Given 11 crystals that contain titanium, we look for one whose density of states near the Fermi level equals 0.13 states/eV per atom within 0.01 states/eV per atom, calculating candidates one by one with PBE in the unnamed code.

Earlier calculations give the following values of mean nearest-neighbour distance for the candidates.

```
candidate    structure  mean nearest-neighbour distance (Å)
Ba2TiRuO6       P4/mmm                               2.1645
Ti3InN4          Pm-3m                               2.1909
Ti4O5             I4/m                               2.0446
TiNb3Ru5W           Pm                               2.6316
Ti3Ni3SiGe2        P-6                               2.4351
TiC             P6_3mc                               2.0384
Ti3VSi4           Pmmm                               2.5751
ZrTiSi4           F222                               2.6063
ZrTi3N4           Cmmm                               2.1473
TiAl2GaSb4       P-4m2                               2.7024
HfTiSi2         P2_1/m                               2.5381
```

Earlier results for crystals that contain titanium show that those with a larger mean nearest-neighbour distance mostly have a higher density of states near the Fermi level. This guides the choice of the next candidate.

The first run concerns TiAl2GaSb4 and gives 0.56 states/eV per atom. The result exceeds the target. We therefore choose Ti4O5, whose mean nearest-neighbour distance is smaller (2.0446 Å), and obtain 0.45 states/eV per atom. The value exceeds the target, so the choice moves to a smaller mean nearest-neighbour distance. TiC (2.0384 Å) gives 0.12 states/eV per atom. This crystal is the one sought, and the search ends.